Screening crystals that contain magnesium for a wanted mean nearest-neighbour distance

Goal: among 15 crystals that contain magnesium, find one whose mean nearest-neighbour distance is 2.386 Å, allowing 0.040 Å either way. We run r2SCAN in VASP 6.6.1 for one candidate at a time.

Known mean atomic mass of the candidates:

| candidate | structure | mean atomic mass (u) |
|---|---|---|
| MgZn2Se2S | P-3m1 | 57.5 |
| MgSnO3 | P4mm | 38.2 |
| PrMg2 | I4_1/amd | 63.2 |
| MgCoO2 | R-3m | 28.8 |
| MgInBr3 | Pnma | 75.8 |
| Mg5SeS4 | Cm | 32.9 |
| MgGa2SiAs4 | I-4 | 61.4 |
| MgZnSn2O4 | Pmmm | 48.9 |
| Mg3HgSeS3 | P3m1 | 56.1 |
| SrMgO2 | P4/mmm | 36.0 |
| Mg2Cd4Se3S3 | P-3m1 | 69.3 |
| La4Mg3InAg8 | Pm-3m | 100.4 |
| Mg5CdO6 | P-6m2 | 27.5 |
| MgSe | P4_2/mnm | 51.6 |
| MgS | rock salt | 28.2 |

To choose among the candidates, we lean on earlier results for crystals that contain magnesium. In those, a higher mean atomic mass mostly came with a larger mean nearest-neighbour distance. We start with MgSnO3, which gives 2.002 Å. That is too low. The next candidate, MgGa2SiAs4, has a higher mean atomic mass (61.4 u) and gives 2.423 Å. The result falls inside the tolerance, so this crystal is the one we were after.